The aim is the biaxial strain in the (11-20) plane at which WN (WC type) has a volume per atom of 10.36 Å³ (tolerance 0.01 Å³). Runs were done with CHGNet 0.3.0 in the chgnet package. Only -1.5, -1, -0.5 and 0 % can be run, and nothing in between.

The initial calculation at 0 % gives 10.40 Å³. Current result: too high. Stretching a crystal usually gives it more volume, so the correction points one way, and −0.5 % is the next run. It gives 10.36 Å³. The target was 10.36 Å³, and this result is within the tolerance, which ends the search.